For Hf3Ti5N8 (Pmmm), the aim is to find the strain along [100] under uniaxial stress at which the density comes to 8.794 g/cm³ within 0.007 g/cm³. Calculations with PBE, carried out in Quantum ESPRESSO, settle the matter. Only the settings -0.8, 0, +0.8 and +1.6 % are open to calculation, which means that the value in question has to be located within this fixed set.

Starting at 0 %, one obtains 8.743 g/cm³. It is known that stretching a crystal usually lowers its density. With the current value too low, this fixes the side on which the search must continue, and the run with -0.8 % returned 8.790 g/cm³. This meets the target 8.794 g/cm³ within the tolerance, which concludes the search after two runs.